## The biaxial strain in the (001) plane at which PbBr2 (Cmce) attains a prescribed density

We search for the biaxial strain in the (001) plane that gives PbBr2 (Cmce) a density of 5.659 g/cm³ within 0.006 g/cm³. The density is calculated with rev-vdW-DF2 in VASP. Only the settings -1, -0.5, 0, +0.5 and +1 % are available for calculation.

At +1 %, the first run yields 5.567 g/cm³. The search has so far given a value that is too low. We used the fact that stretching a crystal usually lowers its density to choose the next setting. That setting is 0 %. The result is 5.613 g/cm³. A linear estimate from the last two runs places the target near -1.00 %. The run at -1 %, the nearest available setting, gives 5.671 g/cm³. The target is bracketed by the runs at -1 % and 0 %. The run at -0.5 % yields 5.643 g/cm³. Between -1 % and -0.5 % there is no further setting to try. The results for these two settings enclose the target of 5.659 g/cm³. Neither is close enough to it. The best available choice is -1 %, which gives 5.671 g/cm³. A linear estimate puts the target at about -0.79 %.

The table below lists all runs described above in the order in which they were made.

```
strain (%),density (g/cm³)
1,5.567
0,5.613
-1,5.671
-0.5,5.643
```